### Selection from crystals with the rock-salt structure by density

For 8 crystals with the rock-salt structure, the aim was to find one with a density of 6.436 g/cm³, within 0.100 g/cm³. The density was obtained one candidate at a time, with PBE+U in GPAW. For each candidate, the mean atomic mass, which was known beforehand, is given in the following table.

```
candidate  mean atomic mass (u)
FeO                          36
CdO                          64
NiO                          37
MgO                          20
CaO                          28
CoO                          37
MnO                          35
ZnO                          41
```

For crystals with the rock-salt structure, a higher mean atomic mass has been found in earlier results to go mostly with a higher density. The choice was guided by this. A value of 7.901 g/cm³ was obtained for CdO, the first candidate. Too high a result was obtained, and the next candidate, ZnO, was picked for its lower mean atomic mass of 41 u. Its result is 6.677 g/cm³. A linear estimate from the last two results places the target at a mean atomic mass of about 36 u. The nearest remaining candidate is FeO, at 36 u, which gave 5.873 g/cm³. Too low, so the search moved to a higher mean atomic mass, choosing NiO at 37 u. It gave 6.468 g/cm³. This crystal is therefore the one that was looked for, and the search was ended there.